We search 11 crystals that contain tantalum for one whose mean nearest-neighbour distance equals 2.4971 Å within 0.0200 Å. Each candidate requires a calculation with r2SCAN, carried out in the unnamed code. Each candidate's mean atomic mass is available beforehand and is shown in the table.

| candidate | mean atomic mass (u) |
|---|---|
| TaWGe (P4/nmm) | 145.8 |
| LiTa2Mo (Heusler) | 116.2 |
| Ta2C (Fd-3m) | 124.6 |
| TaMoN2 (P6_3/mmc) | 76.2 |
| Ta3Nb2 (I4/mmm) | 145.7 |
| TaGaCd2As4 (Pmm2) | 96.9 |
| ZrTaC2 (C2/m) | 74.0 |
| Ta5RuW4 (P4/mmm) | 174.1 |
| Ba2HfTaO6 (Fm-3m) | 73.0 |
| Ta3C2 (P-3m1) | 113.4 |
| TiTa2CN2 (Pm) | 75.0 |

The choice is guided by earlier results for crystals that contain tantalum, which show that those with a higher mean atomic mass mostly have a larger mean nearest-neighbour distance.

For Ta5RuW4, taken first, the result is 2.7782 Å.

Since the value lies above the target, Ta3Nb2 follows, with its lower mean atomic mass of 145.7 u. It yields 2.8581 Å.

The calculation for Ta3Nb2 does not follow the rule of thumb, since it moved away from the target. The mean atomic mass alone is therefore not decisive, and the search continues. Since the value lies above the target, TaGaCd2As4 follows, with its lower mean atomic mass of 96.9 u. It yields 2.4925 Å.

This crystal is therefore the one that was sought, and the search ends here.